Screening crystals that contain antimony for a target density

The question was which of these 14 crystals that contain antimony has a density of 4.618 g/cm³, give or take 0.200 g/cm³. I ran the candidates one by one with PBE in VASP.

Here are the candidates with their known mean atomic masses:

| candidate | mean atomic mass (u) |
|---|---|
| NaSb2 (I4/mcm) | 88.84 |
| Sb2As3 (R-3m) | 93.66 |
| Al3BSb2 (P-3m1) | 55.88 |
| Tl3MoSb2 (P4/mmm) | 158.77 |
| Al3B2Sb (Cmmm) | 37.39 |
| Li5SbO (P4/mmm) | 24.64 |
| AlB2Sb3 (P4/mmm) | 68.98 |
| Ga4Sb3P (P3m1) | 84.39 |
| In2SbSe3 (P6/mmm) | 98.05 |
| Ho2Sb2N (I4/mmm) | 117.48 |
| ScSb3S (R3) | 88.46 |
| MgGeSb2 (R3m) | 85.11 |
| EuMg2Sb2 (P-3m1) | 88.82 |
| Sb2As2C (P6_3/mmc) | 81.08 |

The choice follows a trend seen for crystals that contain antimony: where the mean atomic mass is higher, the density is mostly higher too.

EuMg2Sb2 came first, with a result of 4.983 g/cm³. Too high. Next was Ga4Sb3P, with a lower mean atomic mass of 84.39 u. The result was 5.065 g/cm³. The result for Ga4Sb3P moved away from the target, against the rule of thumb. So mean atomic mass isn't all that counts. I carried on with the search. A crystal with a lower mean atomic mass is required, as the last value is too high. Sb2As2C, whose mean atomic mass is 81.08 u, yields 4.696 g/cm³. This one fits, so I stopped here.